The target is a lattice parameter a of 3.344 Å for ScAg (CsCl type), to within 0.006 Å. The setting varied is share of Sc replaced by Mg, and each run uses PET-MAD-S 1.6 in UPET. The data cover the settings 0, 25, 50, 75 and 100 % and no others.

A first calculation at 0 % returns 3.422 Å. Too high a value at the very first setting, which lies at one end of the range, leaves settings on one side only. Of these, 50 % is tried next and gives 3.381 Å. On a straight line through the previous two results the target falls at about 95 %. Running at 100 %, the nearest setting, gives 3.300 Å. The last two runs, joined by a straight line, point to roughly 73 %. 75 % is the closest setting available and yields 3.342 Å. That result meets the target of 3.344 Å within the tolerance, so no further runs are needed.